Matching a wanted elastic constant C11 within crystals that contain zirconium

We search 11 crystals that contain zirconium for an elastic constant C11 of 207 GPa, allowing 10 GPa. The elastic constant C11 of each candidate is computed separately with PBEsol in Quantum ESPRESSO. Earlier calculations give the formation energy of each candidate:

| candidate | structure | formation energy (eV/atom) |
|---|---|---|
| ZrO2 | fluorite | −3.50 |
| ZrV2Co2 | I4/mmm | 0.06 |
| ZrTi2NbN4 | P4mm | −1.73 |
| ZrPdGe | half-Heusler | −0.83 |
| SrZrAl2O6 | P4/mmm | −3.04 |
| ZrBN2Cl | I-4m2 | −1.23 |
| Zr2CN | R-3m | −1.50 |
| ZrTe | WC type | −0.99 |
| ZrW2 | cubic Laves | −0.14 |
| ZrTi2TaN4 | P4mm | −1.72 |
| ZrHf3N4 | Pm-3m | −1.95 |

For crystals that contain zirconium, earlier results link a higher formation energy to a lower elastic constant C11 in most cases. Candidates are picked with this in mind.

1. The first result, for Zr2CN, is 491 GPa.
2. The result exceeds the target. We move to a higher formation energy and take ZrV2Co2 (0.06 eV/atom), which yields 215 GPa.

With 215 GPa, ZrV2Co2 reaches the target of 207 GPa after two runs.